The search covers 16 crystals of space group P3m1. Target: a minimum optical phonon frequency of 105 cm⁻¹, tolerance 4 cm⁻¹. Each candidate is calculated separately with r2SCAN in the unnamed code. Mean nearest-neighbour distance for each candidate, from earlier calculations:

| candidate | mean nearest-neighbour distance (Å) |
|---|---|
| Si4SnC5 | 1.898 |
| InCuSe2 | 2.469 |
| Al3As2P | 2.413 |
| MgCd2Se3 | 2.614 |
| ZnCd3S4 | 2.463 |
| Al2GaB3N6 | 1.658 |
| Ga3BiP2 | 2.417 |
| Mg2Zn2TeS3 | 2.433 |
| Al3CuAg | 2.502 |
| Ga3AsP2 | 2.373 |
| MgCd5Te4Se2 | 2.747 |
| GaAlSb2 | 2.661 |
| GaInAs2N4 | 1.988 |
| In6As5P | 2.621 |
| TiTaCN | 2.163 |
| NiCuRu | 2.507 |

The choice of candidate follows a trend seen in earlier results for crystals of space group P3m1. There, a larger mean nearest-neighbour distance mostly comes with a lower minimum optical phonon frequency.

1. Candidate 1: InCuSe2. Result: 34 cm⁻¹.
2. To raise the value, a crystal with a smaller mean nearest-neighbour distance is taken: GaInAs2N4, at 1.988 Å. Its result is 77 cm⁻¹.
3. From a straight line through the two latest results, the target corresponds to a mean nearest-neighbour distance of about 1.675 Å. The next candidate is Al2GaB3N6, at 1.658 Å, with a result of 110 cm⁻¹.
4. To bring the value down, a crystal with a larger mean nearest-neighbour distance is taken: Si4SnC5, at 1.898 Å. Its result is 106 cm⁻¹.

This crystal satisfies the requirement, so no further candidates are checked. Total: four runs.